We ask at which pressure the volume per atom of BN (P-6m2) reaches 7.7 Å³, within 0.1 Å³. r2SCAN+rVV10 calculations in VASP 6.6.1 answer this. Calculations are available only at 0, 2, 4 and 8 GPa.

At 0 GPa, the result is 8.7 Å³. The value so far is too high. Since pressure lowers the volume per atom, the next run uses 2 GPa. It gives 8.4 Å³.

A straight line through the last two points meets the target near 6.7 GPa. We take 8 GPa, the nearest setting, which gives 7.8 Å³. This value is close enough to 7.7 Å³. The search is complete after three runs.